We want the share of O replaced by N at which CaSb2O6 (P-31m) has a lattice parameter c of 5.1667 Å, to within 0.0030 Å. The runs use MACE-MPA-0 in MACE 0.3.16. The available settings are 0, 2.08, 4.17 and 16.67 %. There are no runs at any other setting.

The first run is at 2.08 % and gives 5.1531 Å. Too low, and one run alone gives no direction. At 0 % the result is 5.1408 Å.

On a straight line through the last two results, the target sits at about 4.4 %. At 4.17 %, the nearest setting, we get 5.1648 Å. That meets the target of 5.1667 Å within the tolerance, which ends the search.